Which biaxial strain in the (001) plane gives W (bcc) a volume per atom of 16.00 Å³, within 0.04 Å³? We address this with PBE calculations in CP2K. Calculations are available only at -4.5, -3, -1.5 and 0 %.

We begin with -1.5 %, which gives 15.73 Å³.

The current result is too low. It is known that stretching a crystal usually gives it more volume. This points to 0 %, which yields 16.02 Å³.

With this result inside the tolerance, the search stops.

Between the runs, interpolation gives about -0.10 % for exactly 16.00 Å³.